GaAlN2 (P3m1): setting the in-plane stress by biaxial strain in the (0001) plane

The question is which biaxial strain in the (0001) plane brings the in-plane stress of GaAlN2 (P3m1) to -4.8 GPa, within 0.4 GPa. Calculations with PBE in VASP 6.6.1 answer it. The available settings are -1, -0.5, +0.5 and +1 %. No others can be run.

Run one is at +0.5 %. It gives 1.9 GPa. The value so far is too high. It is known that more stretching needs more tensile stress. This points to -0.5 %. The run there gave -2.4 GPa.

The linear estimate from the last two runs is about -1.06 %. The closest setting on offer is -1 %. The result is -4.7 GPa. This is within the tolerance. The search ends.